## Finding a crystal with a set Debye temperature among crystals that contain germanium

Which of 16 crystals that contain germanium has a Debye temperature of 356.2 K, within 20.0 K? We calculate the Debye temperature one candidate at a time with MACE-MPA-0 in MACE. We start from the volume per atom of each candidate, known from earlier calculations:

```
candidate     structure  volume per atom (Å³)
CdAu2GeTe4         Amm2                  33.3
Ge3Sn2Te4Se         R3m                  29.5
VW2SiGe5             Cm                  14.9
CdGeP2            I-42d                  23.2
Zn4Si3GeN8           P1                  10.9
TiCo4Ge           P-6m2                  11.9
Ta3CoPd2Ge3        Amm2                  15.3
Hf2SiGeO8          Pmmm                  10.9
Ge3Sn5            P-43m                  30.4
Ru2SiGe          Pmc2_1                  14.4
ZrTa2NbSi3Ge         Pm                  16.8
PbGeO3              R32                  13.3
Mg2Zn2SiGeS8       C2/m                  19.5
CoWSi2Ge2        P4/mmm                  13.6
HfTaGe2          P4/mmm                  18.7
FeGePb             Pbcm                  18.8
```

Earlier results for crystals that contain germanium point to a trend. A larger volume per atom mostly comes with a lower Debye temperature, so we pick candidates accordingly. Candidate one: Zn4Si3GeN8. Result: 682.1 K. The last value is too high. A larger volume per atom points to Ge3Sn2Te4Se, at 29.5 Å³, which gives 157.3 K. Drawing a straight line through the two latest results gives a volume per atom of about 22.5 Å³. We take CdGeP2, at 23.2 Å³ the closest of those left, and get 268.9 K. Following a straight line through the last two points, we look for a volume per atom near 18.3 Å³. That leads to HfTaGe2 (18.7 Å³), with a result of 265.6 K. The rule of thumb fails for HfTaGe2, whose result moved away from the target. The volume per atom alone does not settle it, so we keep going. Because the result is too low, Ru2SiGe is calculated next. Its volume per atom of 14.4 Å³ is smaller, and it yields 477.9 K. From the last two results, a linear estimate places the target at a volume per atom of about 16.9 Å³. Among the candidates left, ZrTa2NbSi3Ge with 16.8 Å³ is nearest. It gives 355.4 K. This crystal meets the target, and the search ends after six runs.